At what pressure does Al3InN4 (Pm-3m) reach a maximum zone-centre phonon frequency without LO shift of 781 cm⁻¹, within 2 cm⁻¹? To find out, I run calculations with LDA in VASP. Runs are possible only at the following settings: 0, 3, 6 and 9 GPa.

The first run, at 0 GPa, gives 753 cm⁻¹. The value from the first run, taken at an end of the range, was too low. The settings left to try all lie on the same side of it. Of these, 3 GPa is next, with a result of 767 cm⁻¹. Linearly, the last two runs point to about 6.0 GPa. The run at 6 GPa, as close as the settings allow, gives 781 cm⁻¹. With this result inside the tolerance, the search is complete after three runs.